## Searching crystals of three elements for a target shear modulus

We sought, among 12 crystals of three elements, one with a shear modulus of 20 GPa, within 1 GPa. The shear modulus was calculated for one candidate at a time, using PET-OMat-S+D3(BJ) in UPET 0.3.1.

The volume per atom of each candidate, known from earlier calculations, is listed in the following table.

\begin{tabular}{lrr}
\hline
candidate & structure & volume per atom (Å³) \\
\hline
SrCaH4 & P4/nmm & 14.55 \\
In2PBr & Pmn2\_1 & 28.92 \\
Sn2Se3S & Cm & 25.06 \\
Ga5CuS8 & P-42m & 20.18 \\
CdHg2S3 & Cmc2\_1 & 25.72 \\
ZrSnS4 & P2/m & 22.31 \\
Ga2In3P5 & C2 & 23.23 \\
Cd2AsP3 & C2 & 22.59 \\
Hg2SeS & P2\_1/m & 25.45 \\
Hg4TeSe3 & P-43m & 30.92 \\
Sb4Te3Se3 & C2/m & 29.01 \\
WMo3S8 & P6\_3/mmc & 17.54 \\
\hline
\end{tabular}

Earlier results for crystals of three elements show that those with a larger volume per atom mostly have a lower shear modulus, and this trend guided the choice of candidates.

Starting with Ga2In3P5, we obtain a shear modulus of 37 GPa. Next, Sb4Te3Se3 was chosen for its larger volume per atom of 29.01 Å³, since the previous value was too high. It yields 20 GPa. With this result within the tolerance, the crystal meets the target of 20 GPa, and no further candidates were examined.